Screening films with (110) faces by ionisation energy

This entry searches 10 films with (110) faces for one with an ionisation energy of 5.00 eV, allowing 0.04 eV. I calculate candidates in turn with MS2, using GPAW. The structures used here come from earlier relaxations with PBEsol. For each candidate, the table below lists the band gap from earlier calculations.

| candidate | crystal structure | film | band gap (eV) |
|---|---|---|---|
| CsCl(110) | rock salt | 9.7 Å | 4.87 |
| AlIn2N3(110) | – | 11 Å, Al at the surface | 0.46 |
| In2SbAs(110) | – | 9 Å, Sb at the surface | 0.70 |
| ZnSe(110) | zinc blende | 17.9 Å | 1.99 |
| LiAgCl2(110) | P4/mmm | 10.7 Å | 1.78 |
| Ga5In2N7(110) | – | 11 Å, In at the surface | 0.35 |
| Al2Ga5N7(110) | – | 11 Å, Al at the surface | 1.85 |
| CsLi2Cl3(110) | Cmcm | 7.3 Å | 6.07 |
| InN(110) | – | 11 Å, In at the surface | 0.48 |
| InAs(110) | zinc blende | 12.9 Å | 0.80 |

For films with (110) faces, earlier results suggest that a larger band gap mostly goes with a higher ionisation energy, and the choice of candidates follows this.

First candidate: LiAgCl2(110), with an ionisation energy of 5.10 eV. Above target. The next choice is InAs(110), with a smaller band gap of 0.80 eV, giving 5.01 eV. The search is complete after two runs, since this crystal is the one that was looked for.